Here the task is to find the share of Sn replaced by Ge that brings the mean nearest-neighbour distance of SiSn (C2/m) to 2.5036 Å, with a tolerance of 0.0080 Å. The runs are done with PBE in CP2K 2026.2. My calculations are limited to the following settings: 0, 25, 50, 75 and 100 %.

Starting at 100 %, I find 2.4094 Å. Since the first run sat at the edge of the range and fell short, I can only move in one direction. I take 50 % and obtain 2.4604 Å. The linear estimate from the last two runs is about 8 %. The nearest setting I can use is 0 %, and there I obtain 2.5673 Å. A straight line through the last two runs reaches the target at about 30 %. The nearest setting available is 25 %, which gives 2.5017 Å. That meets the target 2.5036 Å within the tolerance, and I stop.

All the runs I went through are set out below in the order in which they were done.

```
share replaced (%)  mean nearest-neighbour distance (Å)
100                                              2.4094
50                                               2.4604
0                                                2.5673
25                                               2.5017
```